At which pressure does the density of AlGaIn2Se6 (P-6m2) reach 5.354 g/cm³, within 0.007 g/cm³? Calculations with PW91 in VASP answer this. Runs are possible at 0, 0.5, 1 and 1.5 GPa and at no other setting.

We start at 1 GPa. The result is 5.312 g/cm³. It is known that pressure raises the density. Since the value so far is too low, this points the search toward 1.5 GPa, and that setting gives 5.354 g/cm³. Since this value lies within the tolerance, no further run is needed.